### Adjusting the strain along [010] under uniaxial stress to set the band gap of FePI (Pmn2_1)

For FePI (Pmn2_1), the aim was to find the strain along [010] under uniaxial stress at which the band gap came to 0.42 eV, to within 0.01 eV. This was done by calculations with PBEsol, using VASP 6.6.1. Calculations could be performed at -2, -1, 0, +1 and +2 %, and at these settings alone.

The value obtained in the first run, at +1 %, was 0.28 eV. The value was too low. Since one run alone did not indicate the direction, a second one followed at 0 %, giving 0.32 eV. A straight line through the last two runs reached the target at about -2.5 %. The nearest available setting was -2 %, which gave 0.42 eV. This lay within the tolerance of the target, and the search ended there after three runs.